Target for this search: a mean nearest-neighbour distance of 1.995 Å, within 0.006 Å, among 11 crystals that contain oxygen. The candidates are calculated one by one with PBE in Quantum ESPRESSO.

For all candidates, the mean atomic mass is available in advance. The values are as follows.

| candidate | structure | mean atomic mass (u) |
|---|---|---|
| BaNaSrClO6 | F-43m | 37.9 |
| La4Hf3TiO14 | R-3m | 62.0 |
| Ba2HfTiO6 | Amm2 | 59.7 |
| Fe2SiO4 | spinel | 29.1 |
| La2FeCoO6 | P4/mmm | 48.9 |
| CaZrTiPbO6 | F-43m | 48.2 |
| GeSn3O8 | Immm | 46.4 |
| BaSrTeO | P4/mmm | 92.1 |
| Ta2Pb2O7 | Fd-3m | 80.8 |
| HfCd2SnO6 | I4/m | 61.8 |
| CrHg2O4 | I4/mmm | 73.9 |

Among crystals that contain oxygen, a higher mean atomic mass has in earlier results mostly gone with a larger mean nearest-neighbour distance, and the selection is made accordingly.

The first calculation, for BaSrTeO, yielded 3.097 Å. The result exceeds the target. The next candidate is therefore Fe2SiO4, whose mean atomic mass is lower at 29.1 u. Its result was 1.798 Å. A linear estimate from the last two results placed the target at a mean atomic mass of about 38.7 u. The nearest candidate left was BaNaSrClO6 (37.9 u), which gave 1.997 Å. The result matches the target of 1.995 Å, so this is the crystal that was looked for. The search took three runs.